We want the pressure at which the mean nearest-neighbour distance of Be (hcp) reaches 2.14 Å, within 0.01 Å, and we find it with PET-OMAD-S calculations in UPET 0.3.1. The settings we can actually compute are 0, 4, 8, 12 and 16 GPa, and that is the full list.

At 0 GPa, our first calculation gives 2.20 Å. Right now we are too high. Here the physics helps: pressure usually brings the atoms closer together. That points us to 8 GPa, which gives 2.16 Å. If we draw a straight line through the last two points, it reaches the target near 12.0 GPa. We run the closest available setting, 12 GPa, and get 2.14 Å. We now hit 2.14 Å within the tolerance, which finishes the search after three runs.